The exercise asked at which biaxial strain in the (010) plane the strain normal to the plane of LiAgS (Cmcm) reached -0.7 %, within 0.1 %. Calculations with LDA in Quantum ESPRESSO were used to answer it. The available settings were -2, -1, +1 and +2 %, and no calculations were made between or beyond them.

The search started with a run at -1 %, which gave 0.7 %.

Given a value that was too high, and given that a crystal that is stretched in a plane usually gets thinner across it, the search moved to +1 %. The calculation returned -0.7 %. With the result inside the tolerance around the target of -0.7 %, the search finished after two runs.